Searching crystals that contain zinc for a wanted Young's modulus

I looked for a crystal among 12 crystals that contain zinc whose Young's modulus is 68.53 GPa, allowing 2.00 GPa either way, using SevenNet-0 in SevenNet 0.13.0 on one candidate at a time. For reference, here is the mean nearest-neighbour distance of every candidate from earlier calculations.

| candidate | structure | mean nearest-neighbour distance (Å) |
|---|---|---|
| CaHf2ZnO4F4 | Cm | 2.116 |
| ZnAg2GeSe2S2 | Fmm2 | 2.402 |
| Mn3ZnF8 | P2/m | 2.117 |
| Zn2TeSe | Pmn2_1 | 2.543 |
| MgZn2CdO4 | Cm | 2.025 |
| NaZn2TlF6 | Pmm2 | 2.182 |
| Zn2SnPbAs4 | Ama2 | 2.556 |
| MnZnNiRh | Pmmm | 2.570 |
| ZnCd3TeSe3 | R3m | 2.603 |
| Ca3ZnSe4 | Pm-3m | 2.917 |
| ScZnInO4 | R3m | 2.055 |
| ZnCuO2 | P-4m2 | 1.986 |

Among crystals that contain zinc, a larger mean nearest-neighbour distance has mostly gone with a lower Young's modulus in earlier results, so I let that guide which candidate to try. For CaHf2ZnO4F4, the first candidate, I get 75.42 GPa. That is too high, so I take a crystal with a larger mean nearest-neighbour distance: Mn3ZnF8, with 2.117 Å. It gives 72.28 GPa. To bring the value down I go to a larger mean nearest-neighbour distance: NaZn2TlF6 at 2.182 Å gives 67.66 GPa. That matches the target of 68.53 GPa, so the search ends here after three runs.